Which of these 10 crystals of space group P2 comes to an effective hole mass of 2.03 mₑ, within 0.10 mₑ? Each is calculated in turn with PBEsol using the unnamed plane-wave code. Previous calculations supply the following values of band gap:

```
candidate     band gap (eV)
TaNbBi2O8              2.39
Al2Ga2SbAs2P           0.41
SiCO4                  6.42
Zn6TeSe3S2             0.48
Zr2HfSi3O12            4.79
MgTiTa2O8              2.81
Zn2TeSe                0.43
Zr2Si3GeO12            4.27
ZrTi3O8                2.79
TaNbIn2O8              3.38
```

For crystals of space group P2, previous calculations show a trend: the band gap and the effective hole mass mostly rise together. A larger band gap therefore suggests a larger effective hole mass. The first candidate is Zn2TeSe, with an effective hole mass of 0.11 mₑ. Since the value falls short of the target, TaNbIn2O8 follows, with a larger band gap of 3.38 eV. It yields 1.97 mₑ. With a value this close to the target of 2.03 mₑ, this crystal is the answer, found after two runs.